For Si2N2O (Cmc2_1), the density depends on biaxial strain in the (001) plane. The aim is a value of 2.830 g/cm³, within 0.020 g/cm³. The calculations are done with PET-MAD-S 1.6 in UPET. The settings at which a calculation may be performed are restricted to -4.5, -3, -1.5 and 0 %.

The first result is 2.796 g/cm³. It comes from the run at 0 %. So far the result was too low. It is known that stretching a crystal usually lowers its density. That pointed to -3 % as the next setting. The run gave 2.961 g/cm³. The target lies between the results at -3 % and 0 %. So the next run is at -1.5 %, between them. It gives 2.875 g/cm³. Here the search stops without success. The results for -1.5 % and 0 % lie on either side of 2.830 g/cm³. No setting sits between these two. Neither result falls within the tolerance. Of the two, 0 % is closer, giving 2.796 g/cm³. A linear estimate places the target near -0.6 %.